# A search over pressure for a given mean nearest-neighbour distance in SiO2 (Pa-3)

The question is at which pressure the mean nearest-neighbour distance of SiO2 (Pa-3) reaches 1.8175 Å, to within 0.0005 Å. We answer it by calculation with PET-OMAD-S in UPET. It is worth stating the constraint explicitly: the only settings available for runs are 0, 1.5, 3 and 6 GPa.

The first run, at 0 GPa, gives 1.8205 Å. The value so far is too high. Since pressure usually brings the atoms closer together, the next setting should lie on the side this indicates, and so we take 1.5 GPa, which gives 1.8178 Å. With this the target of 1.8175 Å is reached within the tolerance, and the search ends after two runs.